The biaxial strain in the (010) plane at which the band gap of Zn3PbTe2Se2 (Cm) reaches 0.788 eV within 0.005 eV is sought. It is determined by PBEsol calculations with GPAW. Only -2.4, -1.2, 0, +1.2 and +2.4 % are supported as settings for new runs.

At 0 %, a value of 0.761 eV is obtained.

Too low. A second run at −1.2 % is needed to establish the direction and gives 0.733 eV.

Linear estimation from the last two runs gives about +1.2 %. The run is made at +1.2 %, the closest available, with the result 0.786 eV.

Since the target is reached within the tolerance, the search is complete.

All runs described above are listed below in the order in which they were made.

\begin{tabular}{lr}
\hline
strain (\%) & band gap (eV) \\
\hline
0 & 0.761 \\
-1.2 & 0.733 \\
1.2 & 0.786 \\
\hline
\end{tabular}